At which biaxial strain in the (001) plane does the in-plane stress of CdCu2GeSe4 (I-42m) reach -0.69 GPa, within 0.10 GPa? Calculations with PBEsol in CP2K answer this. Calculations are available only at the following settings: -2, -1, +1 and +2 %.

The search starts at +2 %, where the calculation gives 1.31 GPa. It helps here to recall that more stretching needs more tensile stress. The value obtained so far is too high, so the next run uses -1 %, on the side this indicates, and yields -0.70 GPa. The result meets the target of -0.69 GPa within the tolerance, which ends the search after two runs.